Finding the strain along [1-100] under uniaxial stress that gives Co2AgPd (P-6m2) a desired volume per atom

Suppose we need the volume per atom of Co2AgPd (P-6m2) to be 13.916 Å³, within 0.008 Å³. Calculations with PBE in VASP tell us which strain along [1-100] under uniaxial stress achieves this. Calculations are available only at the following settings: -1.6, -0.8, 0, +0.8 and +1.6 %.

The first run, at 0 %, gives 13.961 Å³.

With the result too high, we can rely on a simple physical fact: stretching a crystal usually gives it more volume. The setting that this suggests next is -0.8 %, and it gives 13.921 Å³. Since this agrees with 13.916 Å³ within the tolerance, the search is complete after two runs.